The aim is to find the pressure that brings the maximum zone-centre phonon frequency without LO shift of Hg3Te2Se (I-4m2) to 177.38 cm⁻¹, with a tolerance of 2.00 cm⁻¹. Runs were done with r2SCAN in VASP 6.6.1. It should be kept in mind that calculations are possible at 0, 2, 4 and 6 GPa and at no other settings.

The initial run was done at 0 GPa and yields 147.17 cm⁻¹.

4 GPa was taken next, giving 165.95 cm⁻¹. This follows because the first run, made at an extreme setting, was too low, so only settings on one side were left.

The linear estimate based on the last two points is about 6.4 GPa. Since 6 GPa is the nearest setting that can be used, it was run next and yields 177.25 cm⁻¹.

This meets the target: at 6 GPa, 177.25 cm⁻¹ is obtained, after three runs in total.